The task is to determine the pressure that brings the density of TiAlIrRu (P4mm) to 11.711 g/cm³ within 0.020 g/cm³. All runs use LDA in Quantum ESPRESSO 7.5. Only the settings 0, 3, 6 and 9 GPa can be run.

A first calculation at 0 GPa returns 11.324 g/cm³. Pressure raises the density. With the value too low, this points to 6 GPa as the next setting. Result: 11.586 g/cm³. A straight line through the last two runs reaches the target at about 8.9 GPa. The nearest available setting is 9 GPa, which gives 11.711 g/cm³. The target of 11.711 g/cm³ is met within tolerance, and the search stops here.